### Search among crystals of space group Cmmm for a target density

This search determines which of 15 crystals of space group Cmmm reaches a density of 9.5 g/cm³ within 0.2 g/cm³. The density is obtained with revPBE in SIESTA, for one candidate per run. The mean atomic mass of each candidate is already known and is listed below.

```
candidate	mean atomic mass (u)
MgZnF4	28
Zr2InNiAu	111
HfSiO4	45
HfWO4	71
TiMo	72
FeSnF4	42
TiSiO4	23
ZrSi	60
Y2MgNiAu	92
LiY2MgNi	54
HfTi2Pb3O9	69
ZrSiO4	31
CaCuPt4	147
FeCoF4	32
WMo3O8	50
```

Earlier results for crystals of space group Cmmm show that those with a higher mean atomic mass mostly have a higher density. This guides the choice of candidates. For ZrSi, the first crystal calculated, the density comes out as 5.3 g/cm³. The value is too low. Y2MgNiAu, with its higher mean atomic mass of 92 u, is calculated next and yields 6.8 g/cm³. Below target. Selecting a higher mean atomic mass: Zr2InNiAu, mean atomic mass 111 u, result 9.4 g/cm³. This is the crystal that was looked for. No further candidates are examined.